At which biaxial strain in the (0001) plane does the volume per atom of WMoSe2S2 (P-6m2) come to 18.360 Å³, within 0.030 Å³? We determine this with PBE+D3(BJ) in the unnamed code. Calculations are possible at -1, -0.5, 0, +0.5 and +1 % and at no intermediate or further settings.

We start at 0 % and obtain 18.514 Å³.

The value so far is too high. Since stretching a crystal usually gives it more volume, the next run moves to -0.5 %, which gives 18.361 Å³.

This lies within the tolerance of the target, so the search ends.